### Crystals of space group Pmmm: looking for a suitable maximum atomic spin moment

Here is the search for a maximum atomic spin moment of 3.552 μB, within 0.100 μB, among 13 crystals of space group Pmmm. The maximum atomic spin moment was calculated for one candidate at a time, with PBEsol in the unnamed code. For each candidate, the density of states near the Fermi level is known from earlier work, and I've listed it below.

```json
[
  {"candidate": "Cd2Co3Ni3N2", "DOS within 0.2 eV of the Fermi level (states/eV per atom)": 0.839},
  {"candidate": "Ni3Pd", "DOS within 0.2 eV of the Fermi level (states/eV per atom)": 1.634},
  {"candidate": "Hf3VN4", "DOS within 0.2 eV of the Fermi level (states/eV per atom)": 0.421},
  {"candidate": "Fe2CoNi4Pd", "DOS within 0.2 eV of the Fermi level (states/eV per atom)": 0.682},
  {"candidate": "MnInNiRh", "DOS within 0.2 eV of the Fermi level (states/eV per atom)": 0.405},
  {"candidate": "MnGaNiRh", "DOS within 0.2 eV of the Fermi level (states/eV per atom)": 0.406},
  {"candidate": "MnAlNiRh", "DOS within 0.2 eV of the Fermi level (states/eV per atom)": 0.386},
  {"candidate": "CoPd", "DOS within 0.2 eV of the Fermi level (states/eV per atom)": 0.943},
  {"candidate": "Mn3In2Re3C2", "DOS within 0.2 eV of the Fermi level (states/eV per atom)": 0.828},
  {"candidate": "CoNiRu2", "DOS within 0.2 eV of the Fermi level (states/eV per atom)": 1.251},
  {"candidate": "MnPd2Pt2Ru3", "DOS within 0.2 eV of the Fermi level (states/eV per atom)": 1.201},
  {"candidate": "Fe2CoNi5", "DOS within 0.2 eV of the Fermi level (states/eV per atom)": 0.646},
  {"candidate": "CoCuPt2", "DOS within 0.2 eV of the Fermi level (states/eV per atom)": 0.893}
]
```

Among crystals of space group Pmmm, a higher density of states near the Fermi level usually goes with a smaller maximum atomic spin moment, at least in earlier results. That steered which candidates I picked. The first candidate was MnPd2Pt2Ru3, with a maximum atomic spin moment of 1.943 μB. Since the result is below the target, I picked Fe2CoNi5, whose density of states near the Fermi level is lower, at 0.646 states/eV per atom. It came out at 2.762 μB. Being below the target, this pointed towards a lower density of states near the Fermi level, so I took MnAlNiRh next, with a density of states near the Fermi level of 0.386 states/eV per atom, and got 3.495 μB. This crystal fits the target, so no further candidates needed checking.